I look among 11 crystals that contain germanium for one with an effective hole mass of 1.5 mₑ within 0.1 mₑ, calculating each candidate in turn with PBE in the unnamed code. The table gives the band gap of each candidate, taken from earlier calculations.

```
candidate     structure  band gap (eV)
GeSn2Te2Se         P3m1           0.38
Cs2RbGe3I9        P-3m1           0.62
Zr2HfGeO8          Pmm2           1.01
Na4SiGeS5O           Cm           2.18
Hg4GeSnSe8           C2           0.32
In4Si3GeO14        R-3m           1.59
ZnGeAsP      I2_12_12_1           0.55
Hf2SiGeO8          Cmmm           1.53
Si2GeSnO8            Pm           2.02
TiGeO4             Cmmm           1.23
HfTiGe2O8          Immm           1.45
```

Earlier results for crystals that contain germanium show that those with a larger band gap mostly have a larger effective hole mass. I used this to choose among the candidates. GeSn2Te2Se comes first, and its effective hole mass is 0.1 mₑ. That is too low, so I take a crystal with a larger band gap next: TiGeO4, with 1.23 eV. It gives 1.8 mₑ. A straight line through the last two results puts the target at a band gap of about 1.08 eV. Of the remaining candidates, Zr2HfGeO8 comes nearest (1.01 eV), and it gives 1.4 mₑ. So this crystal is the one I was looking for, found after three runs.